Searching crystals of space group I-4m2 for a chosen maximum zone-centre phonon frequency without LO shift

We look for a maximum zone-centre phonon frequency without LO shift of 555.10 cm⁻¹, within 20.00 cm⁻¹, among 11 crystals of space group I-4m2. Each candidate is calculated separately. The method is PET-OMAD-S, the program UPET 0.3.1. Earlier calculations give the volume per atom of each candidate. The table below lists them.

\begin{tabular}{lr}
\hline
candidate & volume per atom (Å³) \\
\hline
Sc2H2C & 16.91 \\
GaGeSbTe4 & 28.23 \\
GaGeSbS4 & 20.19 \\
Si5Sn & 22.11 \\
NbAl2Ru & 14.98 \\
NbNiRuSi2 & 13.65 \\
VMoC & 11.59 \\
GaIn2SbAs2 & 28.30 \\
GaGeSbSe4 & 23.74 \\
TiSiN & 11.00 \\
KLiHgTe2 & 29.86 \\
\hline
\end{tabular}

For crystals of space group I-4m2, earlier results link volume per atom and maximum zone-centre phonon frequency without LO shift. Where the volume per atom is larger, the maximum zone-centre phonon frequency without LO shift is mostly lower. This helps us pick candidates. The first candidate is TiSiN. Its maximum zone-centre phonon frequency without LO shift comes out as 651.22 cm⁻¹. The result is too high. A crystal with a larger volume per atom should help. We choose VMoC, at 11.59 Å³, and get 781.26 cm⁻¹. The result for VMoC moved away from the target, against the rule of thumb. So the volume per atom is not all that counts. We continue the search. To bring the value down, NbAl2Ru is chosen for its larger volume per atom (14.98 Å³). Result: 369.47 cm⁻¹. The straight line through the last two results reaches the target at a volume per atom of about 13.45 Å³, and NbNiRuSi2 (13.65 Å³) is closest among those left. It gives 552.64 cm⁻¹. So this is the crystal we were looking for.